Locating the uniaxial strain along z at which InAs (zinc blende) attains a prescribed volume per atom

The question here is at which uniaxial strain along z the volume per atom of InAs (zinc blende) reaches 26.71 Å³, within 0.06 Å³, and calculations with LDA in the unnamed plane-wave code are used to answer it. The calculations, however, can be carried out only at the settings -2.5, -2, -1, -0.5, 0, +0.5, +1, +1.5, +2, +2.5 and +3 %, and the answer must therefore be sought among these values.

We begin at 0 %, where the calculation gives 27.35 Å³. It is known that stretching a crystal usually gives it more volume. With the current value too high, this fixes the side on which the search must continue, and the run with -1 % returned 27.08 Å³. Drawing a straight line through the last two points, one expects the target near -2.37 %. The run at -2.5 %, the nearest setting to this, yields 26.67 Å³. With this value inside the tolerance, the search comes to an end.